Here the aim is to adjust the pressure until the density of Mn2Fe2CoNi3 (P4mm) comes within 0.04 g/cm³ of 8.98 g/cm³. Each run is a calculation with SevenNet-0 in SevenNet 0.13.0. The calculations can be carried out only at the following settings: 0, 5, 10 and 20 GPa.

A first calculation is made at 0 GPa. The result is 8.71 g/cm³.

The value so far is too low. We know that pressure raises the density, so the next setting to try is 10 GPa. It gives 9.19 g/cm³.

A linear estimate from the last two runs places the target near 5.6 GPa. The closest setting we can use is 5 GPa, and there the result is 9.00 g/cm³.

This is within the tolerance of the target, so the search ends here after three runs.